The question is which biaxial strain in the (010) plane gives Sc2InBN4 (Cm) a band gap of 1.13 eV, with a tolerance of 0.01 eV. Runs with r2SCAN in VASP settle it. All structures enter these calculations after a prior relaxation with PBEsol. The calculations cover only the settings -1.5, -0.75, 0, +0.75 and +1.5 %.

We begin at 0 % and obtain 1.19 eV. This value is too high, and one run does not tell us which way to go, so we add a second run at +0.75 %. It gives 1.18 eV. The last change points the right way without reaching the target, so we push on to +1.5 %. There we find 1.13 eV. With this value inside the tolerance, the search stops. It takes three runs in all.

For reference, the next table gathers all of these runs in the sequence in which they were performed.

| strain (%) | band gap (eV) |
|---|---|
| 0 | 1.19 |
| 0.75 | 1.18 |
| 1.5 | 1.13 |